**Searching crystals with the spinel structure for a target longitudinal speed of sound**

The search covers 11 crystals with the spinel structure. The goal is a longitudinal speed of sound of 4.22 km/s, within 0.20 km/s. One by one, candidates get a PET-OMat-S calculation in UPET.

For each candidate, the mean nearest-neighbour distance comes from earlier calculations. They are listed here.

| candidate | mean nearest-neighbour distance (Å) |
|---|---|
| Y2CdSe4 | 2.75 |
| ZnAl2O4 | 1.94 |
| In2FeS4 | 2.43 |
| In2NiS4 | 2.38 |
| ZnIn2S4 | 2.47 |
| Cr2CdSe4 | 2.57 |
| MgAl2O4 | 1.94 |
| SiSn2O4 | 1.92 |
| CdAl2O4 | 1.99 |
| Mg2TiO4 | 1.93 |
| LiCo2O4 | 1.91 |

For crystals with the spinel structure, earlier results point one way. When the mean nearest-neighbour distance is larger, the longitudinal speed of sound is mostly lower. That helps decide which candidate to try.

1. First up is In2NiS4, with a longitudinal speed of sound of 4.44 km/s.
2. Too high. In2FeS4 has a larger mean nearest-neighbour distance, namely 2.43 Å, so it comes next. It gives 4.90 km/s.
3. This goes the wrong way. In2FeS4 did not follow the trend, which shows that the mean nearest-neighbour distance alone does not decide. We continue. To bring the value down, we need a larger mean nearest-neighbour distance. ZnIn2S4 has 2.47 Å and gives 4.83 km/s.
4. That is too high. So the next crystal should have a larger mean nearest-neighbour distance. We pick Cr2CdSe4, with 2.57 Å. It gives 4.21 km/s.

That matches the target of 4.22 km/s. The search ends here, after four runs.